Take 14 crystals of space group P3m1. We're looking for a maximum zone-centre phonon frequency without LO shift of 368 cm⁻¹, to within 20 cm⁻¹. We compute one candidate at a time, with PBEsol in the unnamed code.

Each candidate has a known bulk modulus from earlier calculations. They are listed below.

| candidate | bulk modulus (GPa) |
|---|---|
| WMoB | 287 |
| TaMo2CN2 | 366 |
| GaIn2As3 | 59 |
| AlGaSbAs | 59 |
| Zr2Ta2CN | 202 |
| MgZn3TeS3 | 63 |
| NbAlC2 | 191 |
| ZrHf2TaN4 | 294 |
| Zn5CdSe2S4 | 70 |
| Cu2RhIr | 239 |
| AlIn2Sb2As | 49 |
| Zn2CdHgS4 | 67 |
| Al3Ga2InP6 | 82 |
| Zr2TaSiC4 | 170 |

In crystals of space group P3m1, earlier results link the two. A higher bulk modulus mostly means a higher maximum zone-centre phonon frequency without LO shift. We let that steer the choice.

1. Let's begin with WMoB. We get 699 cm⁻¹.
2. Above target. Next is Al3Ga2InP6, whose bulk modulus is lower, at 82 GPa. We get 458 cm⁻¹.
3. Too high. So next we want a lower bulk modulus. That's AlIn2Sb2As, at 49 GPa. It gives 341 cm⁻¹.
4. Below target. Next is MgZn3TeS3, whose bulk modulus is higher, at 63 GPa. We get 362 cm⁻¹.

So this is the crystal we were looking for.